The question considered here is which of 13 crystals that contain oxygen reaches a band gap of 3.294 eV to within 0.100 eV. Calculations in VASP with HSE03 address it, candidate by candidate. Prior to these calculations, the crystal structures were relaxed with PBEsol. For all candidates, the mean atomic mass is known in advance and is given below.

```
candidate   structure  mean atomic mass (u)
Ti2N2O         Cmc2_1                    28
SrHfO3         P4/mbm                    63
Ag2O            Pn-3m                    77
HfSiO4           Cmmm                    45
ScBiO3             Cc                    60
ZrTiO4          P-3m1                    34
HfSnPb2O6        I4mm                    81
TiO2           P3_221                    27
MgO         rock salt                    20
Na2SO4           Fddd                    20
BaSrHfTiO6       Pmmm                    55
Sc2O3            R-3c                    28
Ba2LaTaO6         R-3                    69
```

As earlier results for crystals that contain oxygen show, those with a higher mean atomic mass mostly have a smaller band gap, and this relationship informs the order in which candidates are examined.

For Ba2LaTaO6, the first crystal considered, the band gap comes out as 4.885 eV. Since the result exceeds the target, the next candidate is chosen with a higher mean atomic mass. This is HfSnPb2O6, with a mean atomic mass of 81 u, and its calculation yields 3.290 eV. As this value is within the tolerance of the target, the search is concluded, and this crystal is the one sought.